**Finding a crystal with a given elastic constant C33 among crystals that contain zirconium**

Goal: among 17 crystals that contain zirconium, find one whose elastic constant C33 is 571.7 GPa within 10.0 GPa. Method: PET-OMat-S calculations in UPET 0.3.1, one candidate after another.

From earlier calculations, the volume per atom of every candidate is already known:

| candidate | structure | volume per atom (Å³) |
|---|---|---|
| ZrHf3N4 | I4/mmm | 11.8 |
| ZrCr2MoN4 | P3m1 | 10.0 |
| Zr2Ta3CrN6 | P3m1 | 11.2 |
| K2ZrMoO6 | P4/mmm | 13.6 |
| BaZrFe2O6 | P4/mmm | 12.1 |
| ZrHfTi2N4 | P4/mmm | 10.9 |
| Zr2BC | P-3m1 | 13.8 |
| Zr4H5 | P-42m | 11.8 |
| ZrNiSi4 | R-3m | 15.9 |
| ZrNb3Mo2C3 | P3m1 | 14.1 |
| ZrMoN2 | P-3m1 | 11.2 |
| Zr2VCN2 | P3m1 | 11.2 |
| ZrTiGe | P4/nmm | 18.7 |
| Zr3Sn3N8 | R3 | 15.9 |
| Zr3SiC4 | P6_3mc | 14.3 |
| Zr3CN | R-3 | 15.0 |
| ZrMn6Al3As3 | P-6m2 | 14.2 |

Among crystals that contain zirconium, a larger volume per atom mostly goes with a lower elastic constant C33, as earlier results show. We use this to choose among the candidates.

The first candidate is ZrHfTi2N4. Its elastic constant C33 comes out as 518.9 GPa. To raise the result, we choose a smaller volume per atom. The candidate ZrCr2MoN4 (10.0 Å³) gives 573.6 GPa. This matches the target of 571.7 GPa within the tolerance, so this crystal is the one we are looking for.